Aim: the biaxial strain in the (0001) plane that brings the density of states near the Fermi level of ReSnSe4 (P-6m2) to 0.48 states/eV per atom, within 0.01 states/eV per atom. Method: PBE in GPAW 26.7.0. All structures used here had first been relaxed with rev-vdW-DF2. I can run the calculations only at the following settings: -0.8, 0, +0.8 and +1.6 %.

Run 1 is at 0 %. It gives 0.55 states/eV per atom. The value is too high, but I do not yet know the direction. At +0.8 %, I obtain 0.52 states/eV per atom. From a straight line through the last two results, I expect the target near +1.87 %. At +1.6 %, the nearest setting I can use, the result is 0.48 states/eV per atom. With this the target is met, and I close the search after three runs.